Screening crystals of space group Cmc2_1 for a specified transverse speed of sound

Aim: to find which of 10 crystals of space group Cmc2_1 has a transverse speed of sound of 2.791 km/s, within 0.090 km/s. The transverse speed of sound is calculated with PET-OMAD-S in UPET, one candidate at a time. Below is the known mean atomic mass of every candidate.

```
candidate  mean atomic mass (u)
Si2Ge3Sn                     65
Si2As2O                      44
Al2O3                        20
Li2SiO3                      15
Si2P2O                       27
Al3P2N                       26
Pt4Si3Ge                    117
In3AsP2                      80
Si2N2O                       20
AlGa2As3                     65
```

For crystals of space group Cmc2_1, previous results show that the transverse speed of sound is mostly lower where the mean atomic mass is higher. The next candidate is chosen with this in mind.

The first candidate is In3AsP2, and its transverse speed of sound comes out at 2.350 km/s.

The result falls short of the target. The next candidate therefore has a lower mean atomic mass: Si2Ge3Sn (65 u), which gives 2.809 km/s.

This crystal meets the target of 2.791 km/s, which concludes the search after two runs.